Let us find the biaxial strain in the (0001) plane at which GaN (wurtzite) reaches a density of 6.04 g/cm³, to within 0.01 g/cm³. We try settings one at a time, calculating each with LAMMPS at the Tersoff level. Only the settings 0, +0.8, +1.6 and +2.4 % are open to us, so we work with these.

Our first try is at 0 %, and it comes out at 6.11 g/cm³. The current value is too high, and stretching a crystal usually lowers its density. Both together point to +1.6 % as the next setting. Running it gives 5.98 g/cm³. Drawing a straight line through the last two points, we expect the target near +0.86 %. We run the closest setting, +0.8 %, and get 6.04 g/cm³. That is within the tolerance of the target, so no further runs are needed.